The aim is to find the strain along [11-20] under uniaxial stress at which the band gap of BN (P6_3/mmc) reaches 4.74 eV, within 0.01 eV. Calculations with HSE06@PBE in GPAW are used. The underlying structures come from a prior relaxation with rev-vdW-DF2. Calculations are available only at 0, +1, +2 and +3 %.

The first run, at 0 %, gives 4.77 eV. With the value of the first run too high at the extreme setting, the search can proceed in one direction only. It continues with +2 %, giving 4.71 eV. Fitting a straight line to the last two runs puts the target near +1.0 %. At +1 %, the nearest available setting, the result is 4.74 eV. The result meets the target of 4.74 eV within tolerance, so the search stops here, after three runs.

All runs so far, in chronological order:

```
strain (%)  band gap (eV)
0                    4.77
2                    4.71
1                    4.74
```